Among 10 gold-doped crystals, we look for one with a substitution energy within 0.1 eV of 1.5 eV. Calculations with r2SCAN in VASP are run for one candidate at a time. The table below lists the distance to the site's neighbours of every candidate, taken from earlier calculations.

| candidate | crystal structure | defect | mean distance to neighbours (Å) |
|---|---|---|---|
| PdTe | NiAs type | Au-doped, cell of 32 atoms | 2.8854 |
| ZnCd3Se4 | P-43m | Au-doped, cell of 32 atoms | 2.5875 |
| LiPd2Ge | Heusler | Au-doped, cell of 32 atoms | 2.6403 |
| RuB2 | Pmmn | Au-doped, cell of 24 atoms | 2.2862 |
| ZnCu2SiSe4 | I-4 | Au-doped, cell of 32 atoms | 2.5531 |
| Al4CuPt3 | R3 | Au-doped, cell of 32 atoms | 2.6534 |
| BaPd2 | cubic Laves | Au-doped, cell of 24 atoms | 2.8415 |
| PtSb2 | Pa-3 | Au-doped, cell of 24 atoms | 2.7665 |
| PtSn2 | fluorite | Au-doped, cell of 24 atoms | 2.8730 |
| MgZn6Te2Se5 | R3m | Au-doped, cell of 42 atoms | 2.6759 |

Among gold-doped crystals, a larger distance to the site's neighbours mostly goes with a lower substitution energy, according to earlier results. We use this to choose the next candidate.

We begin with Au-doped RuB2. Its substitution energy comes out as 4.6 eV.

Since the value is too high, we choose Au-doped MgZn6Te2Se5, whose distance to the site's neighbours is larger, at 2.6759 Å. Its result is 1.6 eV.

This is the crystal we were looking for, so the search ends here.